Tuning the density of Al2CoNi (P2_1) by strain along [100] under uniaxial stress

We looked for the strain along [100] under uniaxial stress at which Al2CoNi (P2_1) has a density of 6.071 g/cm³, to within 0.004 g/cm³, using r2SCAN in the unnamed code. The possible settings were -3, -2, -1 and 0 %, and runs were restricted to these.

Starting at 0 %, we obtained 5.989 g/cm³. Because stretching a crystal usually lowers its density and the last result was too low, the next setting followed directly: -2 %. Its run gave 6.044 g/cm³. From a linear estimate through the last two runs, the target lay at about -3.0 %. We ran the nearest available setting, -3 %, and got 6.070 g/cm³. That result met the target of 6.071 g/cm³, and no further runs were made.

Below, the runs described so far are listed in the order they were carried out.

| strain (%) | density (g/cm³) |
|---|---|
| 0 | 5.989 |
| -2 | 6.044 |
| -3 | 6.070 |